## Which of the crystals that contain selenium has the wanted minimum direct gap

Here 11 crystals that contain selenium are searched for a minimum direct gap of 0.83 eV, within 0.06 eV. r2SCAN runs in VASP take them one after another. Before these calculations, all structures had been relaxed with PBEsol.

The mean atomic mass is already known for every candidate:

```
candidate   structure  mean atomic mass (u)
Mg4PbTe4Se        R3m                    89
Ir2Se3           Pbcn                   124
Ba2TaBiSe6      Fm-3m                   114
CsLiSe2      P6_3/mmc                    74
ZrSe2          P2_1/c                    83
MgCd2Se3         Immm                    81
Ge4Te2SeS          Cm                    82
Gd2SeO           R-3m                   102
Zn2SeS            R3m                    60
Pb2SeS         P4/nmm                   131
CsYCdSe3         Cmcm                    95
```

Earlier results for crystals that contain selenium show that a higher mean atomic mass mostly goes with a smaller minimum direct gap. This guides the choice.

Starting with Pb2SeS gives 0.51 eV.

To bring the value up, the next candidate has a lower mean atomic mass: Ba2TaBiSe6 (114 u). It returns 0.87 eV.

Done in two runs: this crystal is the one that was looked for.